Using PBEsol in VASP 6.6.1, we search for the biaxial strain in the (0001) plane at which ZnSiN2 (P3m1) has a volume per atom of 10.638 Å³, to within 0.030 Å³. Calculations are available only at 0, +1.2, +2.4 and +3.6 %.

At 0 %, the first calculation yields 10.451 Å³. It is known that stretching a crystal usually gives it more volume. As the result was too low, the search moved to +2.4 % and obtained 10.841 Å³. A straight line through the two most recent points meets the target near +1.2 %. The run at +1.2 %, the nearest possible setting, yields 10.646 Å³. The result meets the target of 10.638 Å³ within the tolerance, ending the search after three runs.